This search looked for the share of Ni replaced by Co at which Ni4Si3Ge (Pm) had a transverse speed of sound of 3.23 km/s, within 0.02 km/s. All runs used PET-OMat-S in UPET. Runs could be carried out only at 25, 50, 75 and 100 %.

We started at 25 %, which gave 3.19 km/s. The opening run sat at one end of the range of settings, and its result was too low. That left settings on one side only, and the run at 50 % that followed gave 3.23 km/s. That result was close enough to 3.23 km/s, so the search stopped after two runs.